Search for the share of Zn replaced by Cd at which ZnO (zinc blende) reaches a given lattice parameter a

At which share of Zn replaced by Cd does the lattice parameter a of ZnO (zinc blende) reach 4.757 Å, within 0.030 Å? Calculations with SevenNet-0 in SevenNet answer this. The available settings are 0, 25, 50, 75 and 100 %. Runs at other settings are not possible.

The search starts at 50 % with a result of 4.887 Å. The value is too high. With only one run the direction is unknown, so the next run probes 75 % and gives 5.015 Å. A straight line through the last two runs reaches the target at about 25 %. The nearest available setting, 25 %, gives 4.760 Å. That is close enough to 4.757 Å, and no further runs are made.